Among 9 crystals that contain oxygen, we seek one whose mean nearest-neighbour distance is 2.020 Å within 0.010 Å, calculating candidates one by one with PBEsol in VASP 6.6.1. The mean atomic mass of each candidate is already known and listed below.

```
candidate            structure  mean atomic mass (u)
WMoO4                       Pc                  57.3
Mg2HfGeO6                   R3                  39.6
ZnCdCuO3                  P3m1                  48.2
BaBiO3        cubic perovskite                  78.9
LuGaO3                    Pnma                  58.5
HfTiSi2O8                  I-4                  34.2
CrNiBi2O6                 P4mm                  62.5
Zn2Al2GaInO8              C2/m                  35.5
KTaO2                 P6_3/mmc                  63.0
```

Earlier results show a trend among crystals that contain oxygen: the mean atomic mass and the mean nearest-neighbour distance mostly rise together, so a higher mean atomic mass points to a larger mean nearest-neighbour distance. The candidates are chosen accordingly. First, BaBiO3 is calculated, giving a mean nearest-neighbour distance of 2.363 Å. This is too high, so a crystal with a lower mean atomic mass is next: ZnCdCuO3, with 48.2 u. It gives 1.989 Å. With the result below the target, the search moves to a higher mean atomic mass and takes LuGaO3 (58.5 u), which gives 2.019 Å. This is the crystal sought, and the search ends.